The question here is which thickness of a film with (001) faces brings the band gap of MgO (rock salt) to 3.75 eV within 0.02 eV, and we address it with PBE in FLEUR. All structures had previously been relaxed with r2SCAN, a different method from the one used for the properties. Runs were possible at 4.2, 6.3, 8.4 and 10.5 Å and at no other settings, which limits the question to these points.

A first calculation at 6.3 Å gives 3.60 eV. That value falls short of the target, but one run alone does not tell which way to move, so we add a run at 8.4 Å, which gives 3.70 eV. The direction was right, the distance not yet sufficient, so the next run at 10.5 Å gives 3.76 eV. That is close enough to the target of 3.75 eV, and the search is complete after three runs.